For Cu (fcc), we look for the strain along [111] under uniaxial stress that gives an electron mean free path at 300 K of 38.3 nm, to within 0.1 nm. Each run is an r2SCAN calculation in the unnamed code. We can carry out runs at 0, +1, +2 and +3 % and at no other settings.

The search opens with a run at +2 %, which gives 39.0 nm. We are above the target, and one run cannot show the way. A second run, at +1 %, gives 39.6 nm.

The last two points, joined by a straight line, reach the target at about +3.2 %. At +3 %, the nearest setting, the result is 38.3 nm. This meets the tolerance, and no further runs are needed.

Here are all the runs from this section, arranged in the order in which they were performed.

\begin{tabular}{lr}
\hline
strain (\%) & electron mean free path at 300 K (nm) \\
\hline
2 & 39.0 \\
1 & 39.6 \\
3 & 38.3 \\
\hline
\end{tabular}